Calculations with LDA, run in SIESTA, were used to find the pressure that brings the volume per atom of AgGaS2 (I-42d) to 19.7 Å³, allowing a deviation of 0.1 Å³. For this question the available runs cover 0, 1, 2 and 4 GPa only.

A first calculation at 0 GPa returns 20.6 Å³. The value so far is too high, and since pressure lowers the volume per atom, the next setting to try is 1 GPa, which gives 20.4 Å³. A linear estimate from the last two results puts the target near 4.5 GPa, so the next run is at 4 GPa, the closest setting available, and gives 19.7 Å³. With this the result falls inside the tolerance, so no further runs are needed.